The question addressed here is at which biaxial strain in the (0001) plane the mean nearest-neighbour distance of ZnS (wurtzite) equals 2.335 Å to within 0.001 Å. Calculations with r2SCAN in GPAW 26.7.0 are used to answer it. The available runs are restricted to the settings -1, 0, +1 and +2 %.

The first run, at 0 %, gives 2.327 Å.

The last value was too low. Because stretching a crystal usually moves its atoms apart, the search continued at +1 %, where the value is 2.335 Å.

The value is within the tolerance of the target, so the search stops here, after two runs in total.